Crystals that contain niobium with a given density of states near the Fermi level

Among 11 crystals that contain niobium, one with a density of states near the Fermi level of 0.62 states/eV per atom within 0.02 states/eV per atom is sought. PBEsol calculations in Quantum ESPRESSO treat one candidate at a time.

The table lists the mean nearest-neighbour distance of every candidate, taken from earlier calculations.

\begin{tabular}{lr}
\hline
candidate & mean nearest-neighbour distance (Å) \\
\hline
NbAgRu2 (Heusler) & 2.6961 \\
Hf2NbWC4 (C2/m) & 2.2211 \\
NbB2 (I4\_1/amd) & 1.9918 \\
NbW2CN2 (Cm) & 2.1683 \\
HfNbCN (P3m1) & 2.2218 \\
Ta2NbCN2 (P-6m2) & 2.2155 \\
Ti3NbSi2Ge2 (Pmmm) & 2.5945 \\
Nb2WCN2 (P3m1) & 2.1878 \\
Ta2Nb2WSi5 (R-3m) & 2.5226 \\
Nb2WMo2 (R-3m) & 2.7333 \\
Li2NbOsO6 (R-3) & 1.9514 \\
\hline
\end{tabular}

Among crystals that contain niobium, a larger mean nearest-neighbour distance has mostly gone with a higher density of states near the Fermi level in earlier results. The choice of the next candidate relies on this, within crystals that contain niobium only.

The search begins with NbAgRu2, whose density of states near the Fermi level comes out at 1.22 states/eV per atom. The result exceeds the target. Next is NbW2CN2, whose mean nearest-neighbour distance is smaller at 2.1683 Å, and it gives 0.30 states/eV per atom. The next candidate, Ti3NbSi2Ge2, has a larger mean nearest-neighbour distance of 2.5945 Å and gives 0.61 states/eV per atom. The value lies within the tolerance, so this crystal is the answer to the search.